We calculate the ionisation energy of 8 sheets that contain bromine one by one with PBEsol in the unnamed plane-wave code until one reaches 5.145 eV within 0.080 eV.

Earlier calculations give the mean nearest-neighbour distance for each candidate, as the table lists.

| candidate | mean nearest-neighbour distance (Å) |
|---|---|
| CrBrO | 2.1260 |
| PdPtBrCl3 | 2.3091 |
| Sn2BrN | 2.3668 |
| AlBr3 | 2.4978 |
| BiBrO | 2.6006 |
| Mg2Zn2Br7Cl | 2.5742 |
| MgZnBr4 | 2.6191 |
| CdPb2Br6 | 2.8344 |

The search relies on earlier results for sheets that contain bromine, in which a larger mean nearest-neighbour distance mostly comes with a higher ionisation energy.

First we calculate BiBrO and obtain 7.186 eV. The last value lies above the target, so the next candidate needs a smaller mean nearest-neighbour distance. We choose CrBrO (2.1260 Å), which gives 5.123 eV. The result identifies this crystal as the one sought, which completes the search.